Runs with PBE+D3(BJ) in the unnamed plane-wave code determine at which biaxial strain in the plane normal to [001] the volume per atom of ZrS2 (CdI2 type) comes to 22.31 Å³, within 0.07 Å³. Calculations are available only at -3, -2, -1.5, -1, -0.5, 0, +0.5, +1, +1.5, +2, +2.5 and +3 %.

We start at +0.5 % and obtain 21.99 Å³.

The result so far is too low. The search continues on the side indicated by the fact that stretching a crystal usually gives it more volume, with +3 % giving 22.84 Å³.

A linear estimate from the last two runs gives about +1.44 %. The closest setting available is +1.5 %, which yields 22.34 Å³.

At +1.5 %, with 22.34 Å³, the target is met. In total, three runs were needed.

The runs, listed in the order in which they were made:

\begin{tabular}{lr}
\hline
strain (\%) & volume per atom (Å³) \\
\hline
0.5 & 21.99 \\
3 & 22.84 \\
1.5 & 22.34 \\
\hline
\end{tabular}